The volume per atom of SiC7 (P-43m) as a function of biaxial strain in the (001) plane: locating the target

For SiC7 (P-43m), we are looking for the biaxial strain in the (001) plane that gives a volume per atom of 7.213 Å³ within 0.010 Å³. Each run is a PET-OMat-S calculation in UPET. For now, the set of settings we can run is limited to 0, +0.8, +1.6 and +2.4 %.

The first run, at +0.8 %, gives 7.027 Å³. Our current value is too low, and stretching a crystal usually gives it more volume. That tells us which side to search, so the next setting was +1.6 %, giving 7.116 Å³.

Drawing a straight line through the last two results puts the target near +2.47 %. We ran the closest available setting, +2.4 %, and got 7.206 Å³. This meets the target of 7.213 Å³ within the tolerance, and the search is finished.